Locating a crystal with a given effective hole mass among crystals of space group P-3m1

Among 9 crystals of space group P-3m1, the one with an effective hole mass of 1.963 mₑ, within 0.070 mₑ, is sought. The effective hole mass is calculated for one candidate at a time, with PBE in Quantum ESPRESSO. Before these calculations, the structures had been relaxed with PBEsol. The band gap of each candidate is known from earlier calculations. The values are listed below.

\begin{tabular}{lr}
\hline
candidate & band gap (eV) \\
\hline
YGa2InO6 & 2.0 \\
CaZn2As2 & 0.5 \\
Ga2InBiO6 & 1.0 \\
CaCd2As2 & 0.4 \\
CaMg2As2 & 1.2 \\
Si2Ge & 0.6 \\
Al2GaInS6 & 1.0 \\
Al2GaInO6 & 2.7 \\
LuGa2InO6 & 2.0 \\
\hline
\end{tabular}

The choice is guided by earlier results for crystals of space group P-3m1. In these, a larger band gap mostly went with a larger effective hole mass.

1. The search begins with Si2Ge. It gives 0.180 mₑ.
2. The result is too low. A larger band gap is therefore sought. YGa2InO6 is chosen (2.0 eV), and it gives 1.978 mₑ.

This crystal is accordingly the one looked for, and no further crystals are examined.